We searched among 9 crystals of space group Immm that contain oxygen for one with a Young's modulus of 272.00 GPa, within 3.00 GPa, calculating the Young's modulus with PET-OMat-S in UPET for one candidate at a time. The candidates and their volume per atom, taken from earlier calculations, are summarised in the following table.

| candidate | volume per atom (Å³) |
|---|---|
| Lu2WMoO8 | 13.00 |
| Zr3HfO8 | 12.99 |
| Hf3VO8 | 12.13 |
| Sr3Ni2O5 | 14.23 |
| HfV3O8 | 10.92 |
| Ti3NbO8 | 11.12 |
| NbV2SnO8 | 11.50 |
| WSn3O8 | 12.56 |
| MoSn3O8 | 12.44 |

Among crystals of space group Immm that contain oxygen, earlier results indicate that a larger volume per atom is mostly accompanied by a lower Young's modulus. This relation was used to select the next candidate. The first candidate, Hf3VO8, gives a Young's modulus of 253.15 GPa. As the value lies below the target, the search continued with Ti3NbO8, which has a smaller volume per atom of 11.12 Å³ and gives 253.13 GPa. Contrary to the rule of thumb, the result for Ti3NbO8 moved away from the target, indicating that the volume per atom is not the sole factor, and the search continued with the remaining candidates. As the value lies below the target, the search continued with HfV3O8, which has a smaller volume per atom of 10.92 Å³ and gives 272.02 GPa. The crystal thus meets the target of 272.00 GPa within the tolerance and is the one the search was aimed at.